Target: a mean nearest-neighbour distance of 1.944 Å for TiSi2C3 (I-4m2), to within 0.002 Å, by varying the biaxial strain in the (001) plane. Calculations were done with PET-OMat-S in UPET. Calculations can only be run at the following settings: -2, -1, 0, +1 and +2 %.

A first calculation at 0 % yields 1.928 Å. Stretching a crystal usually moves its atoms apart, as is well established. With the value too low, the search moves to +1 % and obtains 1.935 Å. A straight line through the last two runs reaches the target at about +2.3 %. The nearest available setting is +2 %, which gives 1.943 Å. That meets the tolerance, and the search finishes after three runs.